Search among crystals of space group Pm for a set longitudinal speed of sound

Among 9 crystals of space group Pm, one with a longitudinal speed of sound of 5.27 km/s (tolerance 0.07 km/s) is sought. The longitudinal speed of sound is calculated candidate by candidate using PET-OMat-S in UPET. The volume per atom of each candidate, known from earlier calculations, is listed below.

| candidate | volume per atom (Å³) |
|---|---|
| CoCuAu2Pd2 | 15.14 |
| Sn6Pb2Te2Se5S | 29.97 |
| Co3PtSi2Sn2 | 15.39 |
| Ru3W3P2 | 14.56 |
| Ni4Pd3Si | 12.63 |
| NiCu2Ag2PdSn2 | 16.08 |
| HfW2MoN4 | 10.65 |
| TiNi6Ir2Si3 | 12.08 |
| Ta5Nb2WC6 | 12.36 |

For crystals of space group Pm, previous results suggest that the longitudinal speed of sound is mostly lower when the volume per atom is larger, and the candidates are chosen with this in mind.

1. The first calculation, for Ta5Nb2WC6, gives a longitudinal speed of sound of 5.63 km/s.
2. Since this lies above the target, the next candidate is Ru3W3P2, with a larger volume per atom of 14.56 Å³. It gives 5.22 km/s.

This is the crystal that matches 5.27 km/s, so the search finishes here.